Using VASP and PBEsol, we search for the pressure at which PbSb2O6 (P-31m) reaches a lattice parameter c of 5.3789 Å within 0.0200 Å. Calculations are available only at the following settings: 0, 3, 6 and 12 GPa.

To start, we try 6 GPa, which gives 5.1356 Å. The value so far is too low. Because pressure usually shortens the lattice parameters, the next setting should lie on the side this indicates, so we try 3 GPa. It gives 5.2444 Å.

Fitting a straight line to the last two results puts the target at roughly -0.7 GPa. Running at 0 GPa, the nearest setting, gives 5.3656 Å. Since this result is within the tolerance of the target, no further run is needed.